The question here is which of 10 crystals of space group R-3m has a density of 5.11 g/cm³, within 0.20 g/cm³, where the density is calculated with SCAN in VASP one candidate at a time. Below, each candidate is shown with its mean atomic mass, known beforehand.

```
candidate   mean atomic mass (u)
Hf2InFe4As                    96
InAgO2                        64
Sc2SeS                        50
RbBiO2                        82
RbBiS2                        90
InCuO2                        53
Hf2Al3Rh                      90
GaAl3N4                       26
GaAlN2                        31
Sn2TeS                        99
```

The choice is guided by a pattern seen in earlier results for crystals of space group R-3m: a higher mean atomic mass mostly comes with a higher density.

For Sn2TeS, the first candidate, the calculation yields 5.90 g/cm³. That is too high, so a crystal with a lower mean atomic mass is next: RbBiS2, whose mean atomic mass is 90 u. It gives 5.18 g/cm³. With this result the search is complete, as this crystal is the one we set out to find.